# A crystal with a prescribed electron affinity from among sheets that contain iodine

Among 12 sheets that contain iodine, I looked for one with an electron affinity of 4.006 eV within 0.040 eV, calculating the electron affinity with r2SCAN+rVV10 in VASP for one candidate at a time. I took the crystal structures from earlier relaxations performed with PBE+D3(BJ).

Table 1 lists the band gap of each candidate, taken from earlier calculations.

| candidate | form | band gap (eV) |
|---|---|---|
| NbIBrO | 2 layers | 1.12 |
| Sb2S2IBr | single layer | 2.08 |
| SnPbI6 | single layer | 0.97 |
| SbAsI6 | single layer | 2.27 |
| PbI2 | 2 layers | 2.81 |
| NaGeI3 | 2 layers | 2.86 |
| SbI3 | 3 layers | 2.27 |
| BiSbI6 | 3 layers | 2.42 |
| CdI2 | 4 layers | 2.58 |
| AgI | 2 layers | 2.02 |
| CdGeI4 | 3 layers | 2.18 |
| BiSbSe2I2 | 2 layers | 1.63 |

Among sheets that contain iodine, a larger band gap has in earlier calculations mostly gone together with a smaller electron affinity, and I relied on this to choose the next candidate.

1. The search opened with SnPbI6, which yielded 5.440 eV.
2. That is too high. Moving to a larger band gap, I calculated CdI2, whose band gap is 2.58 eV, and found 3.987 eV.

This crystal is therefore the one I was looking for.